A target surface energy among films that contain strontium

Which of 16 films that contain strontium has a surface energy of 0.615 J/m², within 0.020 J/m², is settled here by calculating the candidates one after another with MACE-MPA-0 in MACE.

Values of the mean nearest-neighbour distance, known from earlier calculations, are collected below for all candidates.

| candidate | crystal structure | film | mean nearest-neighbour distance (Å) |
|---|---|---|---|
| SrCO3(001) | Pnma | 8.5 Å | 1.545 |
| Sr2NiMoO6(100) | I4/m | 5.6 Å | 1.973 |
| SrIn2Pt(001) | Cmcm | 8.0 Å | 2.852 |
| SrCuO2(001) | Cmcm | 8.0 Å | 2.044 |
| SrPdAs(11-20) | P6_3/mmc | 6.4 Å | 2.698 |
| SrI2(100) | Pnma | 12.6 Å | 3.337 |
| Sr2MgWO6(100) | I4/m | 11.1 Å | 2.040 |
| SrTiO3(100) | I4/mcm | 8.3 Å | 2.019 |
| Sr2Cu3O5(100) | Cmmm | 5.8 Å | 2.027 |
| SrNi2As2(101) | I4/mmm | 11.6 Å | 2.483 |
| SrCo2As2(101) | I4/mmm | 3.7 Å | 2.490 |
| Sr2Ag2PbAs(11-20) | P-6m2 | 7.1 Å | 2.884 |
| SrTiNi2Sb2(11-20) | R3m | 4.3 Å | 2.477 |
| SrRuO3(100) | Pnma | 5.5 Å | 2.039 |
| SrZrGa2Ag2(100) | Imm2 | 4.3 Å | 2.804 |
| SrPd2BiP(110) | I4mm | 6.6 Å | 2.615 |

Within films that contain strontium, earlier results show that the surface energy is mostly lower where the mean nearest-neighbour distance is larger. This tendency guides the selection. For Sr2NiMoO6(100), the first candidate, the surface energy comes out as 0.881 J/m². The result is too high, so the next candidate should have a larger mean nearest-neighbour distance: SrNi2As2(101), at 2.483 Å, which gives 0.659 J/m². Drawing a straight line through the last two results places the target near a mean nearest-neighbour distance of 2.584 Å. The closest remaining candidate is SrPd2BiP(110), with 2.615 Å, which yields 0.621 J/m². Here the tolerance is met, and this crystal is the one that was looked for.